**Finding the biaxial strain in the (001) plane at which GaInP2 (P-4m2) has the wanted in-plane stress**

For GaInP2 (P-4m2), the task is to tune the biaxial strain in the (001) plane until the in-plane stress is 1.710 GPa, within 0.200 GPa. Each setting is calculated with GFN1-xTB in tblite. The calculations can be done at -2, -1, +1 and +2 % and at no other settings.

The search begins at -1 %, with a result of -0.991 GPa. Our current value was too low. Physics helps here: more stretching needs more tensile stress. That fixes the side of the next setting, +1 %, and the run there gave 0.917 GPa. Taking a straight line through the last two runs, we expect the target near +1.8 %. The run at +2 %, the nearest setting available, gives 1.780 GPa. The value is within the tolerance, and we stopped the search at this point, after three runs in total.

The runs described so far are summarised below, in the order in which we made them.

| strain (%) | in-plane stress (GPa) |
|---|---|
| -1 | -0.991 |
| 1 | 0.917 |
| 2 | 1.780 |